In this part I wanted to find out which of 12 crystals of space group I-4 has a minimum direct gap of 5.7 eV, within 0.2 eV. I calculated the minimum direct gap for one candidate at a time with r2SCAN in the unnamed code.

From earlier calculations, I already knew the formation energy of each candidate. These values are listed here:

```json
[
  {"candidate": "GaAg2BS4", "formation energy (eV/atom)": -0.5025},
  {"candidate": "GaAuSiSe4", "formation energy (eV/atom)": -0.4429},
  {"candidate": "BeAg2SnS4", "formation energy (eV/atom)": -0.5655},
  {"candidate": "YV2GaO8", "formation energy (eV/atom)": -2.6568},
  {"candidate": "AlGaAg2Se4", "formation energy (eV/atom)": -0.6408},
  {"candidate": "CuAg2PS4", "formation energy (eV/atom)": -0.3149},
  {"candidate": "AlIn2BN4", "formation energy (eV/atom)": -0.5715},
  {"candidate": "InPS4", "formation energy (eV/atom)": -0.5205},
  {"candidate": "GaInHgTe4", "formation energy (eV/atom)": -0.3874},
  {"candidate": "Mg2SiSnN4", "formation energy (eV/atom)": -0.8864},
  {"candidate": "MgCdSi2P4", "formation energy (eV/atom)": -0.4106},
  {"candidate": "BAsO4", "formation energy (eV/atom)": -1.8269}
]
```

I chose the next candidate based on earlier results for crystals of space group I-4, where a higher formation energy usually comes with a smaller minimum direct gap. I began the search with InPS4 and obtained 2.9 eV. To bring the result up, I went to BAsO4, which has a lower formation energy (-1.8269 eV/atom). Its result was 6.0 eV. The value was too high. I therefore picked Mg2SiSnN4, with a higher formation energy of -0.8864 eV/atom, and got 3.0 eV. In the end, the search gave no crystal in the range I needed. My results and the search rule placed the wanted formation energy between -1.8269 eV/atom and -0.8864 eV/atom, and none of the candidates still open to me has a value there. The nearest result I obtained belongs to BAsO4, with 6.0 eV.